## AlGa5N6 (R3): adjusting the strain along [0001] under uniaxial stress to reach a set volume per atom

Problem: at which strain along [0001] under uniaxial stress does the volume per atom of AlGa5N6 (R3) reach 11.189 Å³, within 0.007 Å³? We answer this with PBEsol calculations in Quantum ESPRESSO. Calculations are available only at the following settings: -1, -0.5, 0, +0.5 and +1 %.

At +1 %, the first result is 11.293 Å³. Recall that stretching a crystal usually gives it more volume. The value so far being too high, the next run takes +0.5 %, and the result is 11.258 Å³. Next, a straight line through the two latest points suggests about -0.49 %. The nearest available choice, -0.5 %, yields 11.190 Å³. So -0.5 % is the answer, giving 11.190 Å³.